The question here is which of 14 crystals that contain germanium reaches a minimum direct gap of 1.1 eV, within 0.1 eV. Candidates are calculated one after the other with PBE, using SIESTA 5.4.2. The table below lists the mean nearest-neighbour distance of each candidate, taken from earlier calculations.

| candidate | structure | mean nearest-neighbour distance (Å) |
|---|---|---|
| GeTe | R3m | 2.87 |
| SiGe | Pmma | 2.42 |
| Mg4SiGeO8 | F-43m | 1.84 |
| ZrSi3Ge4 | P3m1 | 2.47 |
| K2GeBr6 | P2_1/c | 2.73 |
| ZrSiGe2 | R3m | 2.50 |
| Zn4GeO5 | R3m | 2.01 |
| Si3GeO8 | Immm | 1.79 |
| Sc2GeTe3Se | Imm2 | 2.83 |
| Mg2TiGeS6 | R3 | 2.44 |
| Hf3GeO8 | P-4m2 | 2.02 |
| Na2GeO3 | Cmc2_1 | 1.97 |
| Ge6SnTe6Se | Cm | 2.85 |
| Zr2SiGeO8 | I-4 | 1.81 |

Among crystals that contain germanium, earlier results suggest that the minimum direct gap mostly falls as the mean nearest-neighbour distance rises. The search uses this to choose the next candidate.

For the first candidate, Na2GeO3, the calculation gives 3.1 eV.

Too high, so the next choice is ZrSiGe2, whose mean nearest-neighbour distance is larger (2.50 Å). The result is 0.4 eV.

A linear estimate from the last two results places the target near a mean nearest-neighbour distance of 2.36 Å. The closest remaining candidate is SiGe, at 2.42 Å. It gives 0.7 eV.

To bring the result up, the search picks a crystal with a smaller mean nearest-neighbour distance: Hf3GeO8 (2.02 Å). It gives 0.9 eV.

Too low, so the next choice is Zn4GeO5, whose mean nearest-neighbour distance is smaller (2.01 Å). The result is 1.0 eV.

This crystal meets the target of 1.1 eV, which ends the search.